Target volume per atom for Sb (Pm-3m) and the pressure that yields it

The volume per atom of Sb (Pm-3m) depends on the pressure. Which pressure gives 28.18 Å³, within 0.04 Å³? PBEsol calculations in GPAW 26.7.0 are used to find out. Runs are available only at 0, 0.5, 1, 1.5 and 2 GPa.

Run 1 at 0 GPa gives 28.49 Å³. Current value: too high. It is known that pressure lowers the volume per atom. That points to 0.5 GPa, which gives 28.26 Å³. The last step went the right way, but not far enough. The next run is at 1 GPa, further on. It gives 28.04 Å³. No available setting hits 28.18 Å³. Between 0.5 GPa and 1 GPa the result crosses the target, but both ends fall outside the tolerance. Nearest: 0.5 GPa, 28.26 Å³. Straight-line estimate: about 0.68 GPa.